Finding the biaxial strain in the (10-10) plane that gives CdHgS2 (R3m) the wanted mean nearest-neighbour distance

So here's the problem: for CdHgS2 (R3m), what biaxial strain in the (10-10) plane gives a mean nearest-neighbour distance of 2.543 Å, to within 0.001 Å? We'll work it out with PBEsol calculations in CP2K. Runs exist for -0.75, 0, +0.75 and +1.5 %. Those are the only settings we can pick from.

Our first setting is +1.5 %, and it gives 2.559 Å. The value so far is too high. We know that stretching a crystal usually moves its atoms apart, so the next setting should lie on the side that corrects this. That points to +0.75 %, which gives 2.554 Å. If we draw a straight line through the last two runs, it reaches the target at about -0.90 %. The nearest setting we can use is -0.75 %, and that gives 2.543 Å. This is close enough to the target of 2.543 Å, and we can stop.